Calculations with PET-OMat-S in UPET were used to find the biaxial strain in the (001) plane that brought the mean nearest-neighbour distance of Cd2Co3Cu3N2 (P-4m2) to 2.1090 Å, within 0.0004 Å. The runs were limited to 0, +0.8, +1.6 and +2.4 %. No other settings were possible.

Started at +2.4 %. Result: 2.1109 Å.

Result too high. Because stretching a crystal usually moves its atoms apart, the search moved to +1.6 %, which returned 2.1090 Å. That met the target within the tolerance. The search was closed after two runs.